The task is to find the share of Pb replaced by Sn at which the mean nearest-neighbour distance of LaPb3 (Cu3Au type) reaches 3.3495 Å, within 0.0060 Å. We answer this with PET-OMAD-S calculations in UPET 0.3.1. The settings we are able to run are 0, 33.3, 66.7 and 100 %, and no others.

Starting at 33.3 %, we obtain 3.4238 Å. The value is above the target, but from a single run we cannot tell the direction. A second run at 66.7 % gives 3.3813 Å.

Fitting a straight line to the last two points gives about 92 %. The closest setting we can use is 100 %, with a result of 3.3507 Å. This is within the tolerance of the target, so the search stops here.